**Search over biaxial strain in the (010) plane for a specified density of states near the Fermi level of Ni3IrRu4 (Fmm2)**

This memo sets out a search for the biaxial strain in the (010) plane giving Ni3IrRu4 (Fmm2) a density of states near the Fermi level of 1.35 states/eV per atom within 0.01 states/eV per atom, using PBEsol calculations in Quantum ESPRESSO. Runs are limited to -3, -2, -1 and 0 %, and no intermediate settings are available.

The first run, at 0 %, gives 1.25 states/eV per atom. The first result, taken at the end of the range, falls short of the target. That leaves settings on one side only, and −1 % is tried next, giving 1.30 states/eV per atom. A straight line through the last two runs reaches the target at about −2.0 %. The nearest available setting is −2 %, which gives 1.33 states/eV per atom. The last two runs, joined by a straight line, point to about −2.7 %. The run at −3 %, the nearest available, gives 1.35 states/eV per atom. That lies within tolerance, and no further runs are needed.